Searching crystals of space group I4/mmm for a target formation energy

In this example we had 13 crystals of space group I4/mmm and wanted to find one with a formation energy of −1.511 eV/atom, within 0.100 eV/atom. We calculated the formation energy with PBEsol in VASP, one candidate at a time. Before starting, we collected the mean nearest-neighbour distance of every candidate from earlier calculations, as shown in the following table.

| candidate | mean nearest-neighbour distance (Å) |
|---|---|
| Ti3Al | 2.780 |
| Hg5Te4Se | 2.907 |
| AuSn3 | 3.189 |
| Zr2HfC3 | 2.314 |
| Nd2CuS4 | 2.480 |
| Rb3FeF6 | 2.167 |
| Y2NiO4 | 2.075 |
| LiHf2 | 3.001 |
| HfV2N3 | 2.010 |
| Sr3V2O7 | 2.073 |
| Pb5Se4S | 3.006 |
| Zn2Sn3O5 | 2.074 |
| Sr2WO4 | 2.122 |

Our choice was guided by earlier results for crystals of space group I4/mmm. In those, a larger mean nearest-neighbour distance had mostly come with a higher formation energy. We began with Pb5Se4S and obtained a formation energy of −0.538 eV/atom. Since the value was too high, the next candidate needed a smaller mean nearest-neighbour distance. We took Nd2CuS4 (2.480 Å), which gave −1.461 eV/atom. Since this matched the target of −1.511 eV/atom closely enough, we had found the crystal we wanted.